At what thickness of a film with (010) faces is the density of states near the Fermi level of Ta2WCN2 (Amm2) equal to 0.512 states/eV per atom, within 0.010 states/eV per atom? We settle this with vdW-DF calculations in SIESTA 5.4.2. The crystal structures had been relaxed beforehand, using PBEsol. Calculations can be done at 4.4, 5.8, 7.3 and 8.8 Å and at no other settings.

We start at 8.8 Å and get 0.452 states/eV per atom. We started at the edge of the range and landed too low. From here the search can only go one way, so we try 5.8 Å. This gives 0.517 states/eV per atom. That meets the target, so we stop after two runs.